Which of 11 crystals that contain germanium has an effective hole mass of 0.501 mₑ, within 0.100 mₑ? Calculations with r2SCAN+rVV10 in the unnamed code answer this, one candidate at a time.

The table below gives the band gap of every candidate, taken from earlier calculations.

| candidate | band gap (eV) |
|---|---|
| Ge4SnTe4Se (R3m) | 0.58 |
| ZnGeSn2O4 (Pm) | 0.49 |
| Cu2GeTeS2 (Imm2) | 0.33 |
| MgZrGe2O5 (P3m1) | 1.30 |
| Zn2GeSnO6 (R3) | 2.60 |
| MgZnGe2O6 (R3) | 3.83 |
| GeSnPb2F8 (P4mm) | 3.85 |
| Si3GeSn4O16 (Imm2) | 2.71 |
| HfTa2GeO8 (Pmm2) | 1.07 |
| InGeBi3Se7 (P3m1) | 0.79 |
| CdGePb2O4 (I4mm) | 0.72 |

Among crystals that contain germanium, a larger band gap has mostly gone together with a larger effective hole mass in earlier results. The search makes use of this tendency.

A first calculation, for Si3GeSn4O16, gives 1.477 mₑ. As the last result is too high, we move to HfTa2GeO8, whose band gap is smaller at 1.07 eV, and obtain 1.845 mₑ. The result for HfTa2GeO8 has moved away from the target, against the rule of thumb, so the band gap cannot be all that counts. The search nevertheless goes on. As the last result is too high, we move to Cu2GeTeS2, whose band gap is smaller at 0.33 eV, and obtain 0.241 mₑ. A straight line through the last two results puts the target at a band gap of about 0.45 eV. Of the candidates left, ZnGeSn2O4 comes nearest, with 0.49 eV, and it gives 0.547 mₑ. This is the crystal that was sought, and the search ends here.